I used r2SCAN in GPAW 26.7.0 to find which of 12 films that contain copper reaches an electron affinity of 4.4 eV. The tolerance was 0.1 eV, and each run covered one candidate. The structures were not relaxed with the method used here. That step was done with PBE.

I looked up the band gap for each candidate in earlier calculations. The table below lists them.

```
candidate,crystal structure,film,band gap (eV)
CuAgCl2(11-20),P3m1,7.9 Å,1.626
CaCuP(11-20),P6_3/mmc,4.0 Å,1.135
CuInS2(110),I-42d,9.9 Å,0.791
AlCuTe2(110),I-42d,10.8 Å,1.166
GaCuPCl(11-20),R3m,7.7 Å,2.056
InCuTe2(110),I-42d,4.5 Å,1.124
GaCuSe2(110),I-42d,8.0 Å,1.244
LiCuCl2(11-20),P3m1,7.8 Å,2.763
CuCl(10-10),wurtzite,16.6 Å,1.181
ScCuS2(11-20),P3m1,5.6 Å,1.181
Cu2SnS3(010),Cc,5.8 Å,0.231
GaCuTe2(110),I-42d,6.5 Å,0.682
```

For films that contain copper, earlier results link the two properties in opposite directions. Those with a larger band gap mostly have a smaller electron affinity. I picked candidates on that basis.

I started with Cu2SnS3(010), which gives 4.8 eV. The value is too high. Next came GaCuTe2(110), with a larger band gap of 0.682 eV. That gives 4.4 eV. So this is the crystal that meets 4.4 eV.